## Searching films with (10-10) faces for a crystal with a target ionisation energy

Among 13 films with (10-10) faces, I searched for one whose ionisation energy is 6.6 eV to within 0.1 eV. Each candidate was calculated separately with HSE06@PBE in GPAW 26.7.0. Structural relaxation was done separately, with r2SCAN, before these runs.

For each candidate, the band gap from earlier calculations is as follows.

```
candidate        crystal structure              film  band gap (eV)
AlInO3(10-10)             P6_3/mmc             5.7 Å           3.16
MgS(10-10)                  P6_3mc            10.4 Å           1.48
Ga2InP3(10-10)              P6_3mc             6.8 Å           1.98
AlAs(10-10)               wurtzite             7.0 Å           2.36
HgSe(10-10)                 P3_121            13.5 Å           1.78
ZnSe(10-10)               wurtzite             6.9 Å           2.88
NaLaTe2(10-10)                R-3m             4.0 Å           1.69
KAlMo2O8(10-10)              P-3m1             9.7 Å           2.12
Mg3Se2S(10-10)               P-3m1            13.1 Å           1.76
Mg2SnS3(10-10)               P-3m1            13.1 Å           1.66
CdPbSe2(10-10)              P6_3mc             7.3 Å           2.09
ZnS(10-10)                  P6_3mc             7.7 Å           2.06
SiSn(10-10)               wurtzite  11.0 Å, H-capped           1.34
```

Earlier results for films with (10-10) faces show that those with a larger band gap mostly have a higher ionisation energy. I use this to guide the choice. My first calculation was for Mg3Se2S(10-10). It gave 5.1 eV. To bring the value up, I picked ZnSe(10-10), with a larger band gap (2.88 eV), and got 6.4 eV. From a straight line through the last two results, the target lies at a band gap of about 3.05 eV. The run for AlInO3(10-10), the nearest remaining candidate at 3.16 eV, gave 7.2 eV. The search closes without a match. Judging by the guiding rule and what I have computed so far, the band gap of the wanted crystal should be between 2.88 eV and 3.16 eV. Among the candidates I have not yet tried, none lies in this window. The nearest value I obtained was ZnSe(10-10)'s, at 6.4 eV.